## Search over share of Mg replaced by Cu for a target maximum gap near the Fermi level of SrMg2N2 (P4mm)

For SrMg2N2 (P4mm), the share of Mg replaced by Cu is sought at which the maximum gap near the Fermi level equals 0.332 eV to within 0.060 eV. The runs were made in VASP 6.6.1 with r2SCAN. Calculations can be carried out only at the following settings: 0, 8.33, 12.5 and 25 %.

A first run was made at 0 %, giving 1.616 eV. The first run was made at an end of the available range, and the value obtained was too high. Only settings on one side therefore remain, and 12.5 % is used next. A value of 0.685 eV is obtained. The next run was made further along, at 25 %, because the last step had not gone far enough. It gave 0.340 eV. The result lies within the tolerance of the target, and no further runs are made. In total, three runs were required.

The table below lists every run described above, in chronological order.

| share replaced (%) | max. gap near the Fermi level (eV) |
|---|---|
| 0 | 1.616 |
| 12.5 | 0.685 |
| 25 | 0.340 |